Locating a prescribed ionisation energy within films with (110) faces

Among 9 films with (110) faces, one with an ionisation energy of 6.97 eV, within 0.20 eV, is wanted. Calculations with TASK in VASP treat one candidate at a time. The calculations start from structures relaxed with another method, HSE06. For each candidate, the band gap is already known from previous calculations. The table below shows these values.

| candidate | crystal structure | film | band gap (eV) |
|---|---|---|---|
| Sr2MgSb2(110) | Cmc2_1 | 9.2 Å | 1.8 |
| MoO2(110) | fluorite | 8.7 Å | 0.7 |
| CuBSe2(110) | I-42d | 9.3 Å | 1.6 |
| Ba3ZnN2O(110) | P4/mmm | 14.4 Å | 1.3 |
| MgSiO3(110) | Cmcm | 10.3 Å | 5.6 |
| Sr2SnO4(110) | Cmce | 13.0 Å | 4.1 |
| HC2N3(110) | Cmc2_1 | 11.6 Å | 3.8 |
| ScTaO4(110) | P2/c | 7.3 Å | 4.6 |
| ZnMoO4(110) | P2/c | 7.2 Å | 3.3 |

Among films with (110) faces, a larger band gap has mostly gone with a higher ionisation energy in earlier results. The search uses this to choose among the candidates. Starting with HC2N3(110), we obtain 6.67 eV. This is too low, so a crystal with a larger band gap comes next. It is ScTaO4(110), with a band gap of 4.6 eV, and it gives 6.91 eV. This value is close enough to the target of 6.97 eV. The search among the crystals ends here.